At which share of Ga replaced by Al does the longitudinal speed of sound of ScGa3In2N6 (Cm) come to 7.05 km/s, within 0.08 km/s? The following runs with PET-OMat-S in UPET settle this. In this workflow the setting can take the values 0, 33.3, 66.7 and 100 % and nothing in between.

The first run, at 0 %, gives 6.32 km/s.

With the first result too low and the first setting already at the edge of the range, there is only one direction left to search. Running 66.7 % next gives 6.91 km/s.

Still short of the target after a step in the right direction, we go on to 100 %. The result is 7.29 km/s.

At this point the search has run out of settings to try. The results for 66.7 % and 100 %, which sit next to each other, lie on either side of 7.05 km/s, but both fall outside the tolerance. We report 66.7 % as the closest, with 6.91 km/s, and note that linear interpolation would place the target near 79 %.